Among 9 crystals that contain molybdenum, I looked for one with a minimum direct gap of 0.68 eV, within 0.03 eV, calculating the minimum direct gap with PBE in GPAW 26.7.0 for one candidate at a time. All structures had first been relaxed with rev-vdW-DF2, and the calculations were made on those.

For all candidates the mean atomic mass was already available, as follows:

```
candidate,structure,mean atomic mass (u)
WMoS4,P-3m1,68
WMoSe4,Cc,99
WMoTe3Se,P3m1,124
W2Mo2TeSe7,P3m1,103
WMo3Te5Se3,P3m1,112
Mo4Te5Se3,Pm,105
WMoTe2Se2,P-6m2,115
MoBr2O2,Cc,58
MoS2,P6_3/mmc,53
```

The search was guided by a trend seen in earlier results for crystals that contain molybdenum, namely that a higher mean atomic mass mostly comes with a smaller minimum direct gap. The first candidate was MoBr2O2, for which the minimum direct gap came out as 1.08 eV. As the value was too high, I moved to WMoSe4, whose mean atomic mass of 99 u is higher. It gave 1.09 eV. Against the rule of thumb, WMoSe4 took the value away from the target, which shows that the mean atomic mass is not all that counts. The search continued from there. To bring the value down, the next crystal needed a higher mean atomic mass. I took WMoTe2Se2, with 115 u, and the result was 0.80 eV. The last two results, taken on a straight line, point to a mean atomic mass of about 122 u. With 124 u, WMoTe3Se comes nearest of the remaining candidates, and its result was 0.69 eV. That result identifies the crystal I was looking for, and no further candidates were examined.